Among 9 crystals that contain zinc, we seek one whose maximum zone-centre phonon frequency without LO shift equals 217 cm⁻¹ within 20 cm⁻¹, evaluating the candidates one after another with MACE-MPA-0 in MACE. The volume per atom of each candidate is known from earlier calculations and is listed in the following table.

```
candidate   structure  volume per atom (Å³)
ZnCdSnO4         Pmma                13.381
SrScTaZnO6      F-43m                12.670
ZnCdSnO3         Imm2                16.040
ZnIn2GeO6       P-6m2                12.502
SrZnO2         P4/mmm                14.230
YZn         CsCl type                22.863
Zn8Se3S5         P3m1                21.518
Mg2ZnHgO4        P4mm                11.830
ZnNiS4         P2_1/c                16.421
```

The choice of candidates was guided by earlier results for crystals that contain zinc, in which a larger volume per atom mostly came with a lower maximum zone-centre phonon frequency without LO shift.

The search starts with YZn, for which the maximum zone-centre phonon frequency without LO shift is 131 cm⁻¹. Since the result lies below the target, we turn to a crystal with a smaller volume per atom, namely ZnNiS4 (16.421 Å³), which yields 451 cm⁻¹. Following a linear estimate of about 21.132 Å³ for the volume per atom, we choose Zn8Se3S5, the closest remaining candidate at 21.518 Å³, and obtain 308 cm⁻¹. After three runs, no untried candidate remains with a volume per atom between 21.518 Å³ and 22.863 Å³, which is the interval where the results and the guiding rule place the wanted crystal. Of the crystals computed, YZn came closest, with 131 cm⁻¹.